PBEsol calculations in the unnamed code, one candidate at a time, seek a mean nearest-neighbour distance of 1.69 Å (within 0.03 Å) among 10 crystals that contain indium. Known mean atomic mass of the candidates:

| candidate | structure | mean atomic mass (u) |
|---|---|---|
| Al2In2S5O | C2 | 45.99 |
| BaIn2 | Imma | 122.32 |
| InAg | C2/m | 111.34 |
| AlInSe2 | P4/mmm | 74.94 |
| GaInB6P4N4 | Cm | 26.83 |
| Al3InSb2AsP | Cm | 68.15 |
| In2CuAg | P-3m1 | 100.26 |
| Sc4GaInN6 | Pm | 37.37 |
| In2NiAg | Heusler | 99.05 |
| GaIn | CsCl type | 92.27 |

Among crystals that contain indium, those with a higher mean atomic mass have mostly had a larger mean nearest-neighbour distance in earlier results, and the choice of candidates follows this. In2NiAg comes first and gives 2.81 Å. The result is too high, so Sc4GaInN6 follows, with a lower mean atomic mass of 37.37 u. It yields 2.20 Å. Since the value is too high, the search moves to a lower mean atomic mass: GaInB6P4N4 (26.83 u), giving 1.68 Å. This crystal meets the target 1.69 Å within the tolerance and ends the search after three runs.